Matching a wanted minimum optical phonon frequency within a set of crystals of space group P4/nmm

Here we have 11 crystals of space group P4/nmm. We want one whose minimum optical phonon frequency is 39 cm⁻¹, give or take 3 cm⁻¹. The runs use PBE in the unnamed plane-wave code, one candidate at a time.

The table shows the bulk modulus for each candidate. These values come from earlier calculations.

| candidate | bulk modulus (GPa) |
|---|---|
| ZrSiTe | 37.25 |
| LaAgBiSb | 57.81 |
| YInN2 | 154.10 |
| LaMgBiSb | 46.87 |
| CaClF | 46.40 |
| LaClO | 67.66 |
| MoSiAs | 159.18 |
| LaZnSbSe | 36.13 |
| WSiAs | 167.02 |
| ZrGeTe | 38.84 |
| ZrSnTe | 83.13 |

Among crystals of space group P4/nmm, a higher bulk modulus mostly goes with a higher minimum optical phonon frequency. Earlier results show this. It guides our choice.

The search begins with ZrSiTe, which gives 68 cm⁻¹.

Too high. We need a lower bulk modulus, so we take LaZnSbSe (36.13 GPa). It gives 39 cm⁻¹.

With this crystal the search is complete.